At which strain along [0001] under uniaxial stress does the transverse strain of ScAlO3 (R32) come to -0.275 %, within 0.060 %? PET-OMat-S calculations in UPET were used to find out. Runs were restricted to -2.4, -1.2, +1.2 and +2.4 %.

The search started at -2.4 %, which gave 0.566 %.

The last result was too high. The next setting, -1.2 %, was chosen on the side indicated by the fact that a crystal that is stretched in one direction usually shrinks across it. It gave 0.305 %.

A straight-line estimate through the last two results gave roughly +1.5 %. Rounded to the nearest available setting, +1.2 %, this yielded -0.281 %.

The tolerance was met, and the search ended here.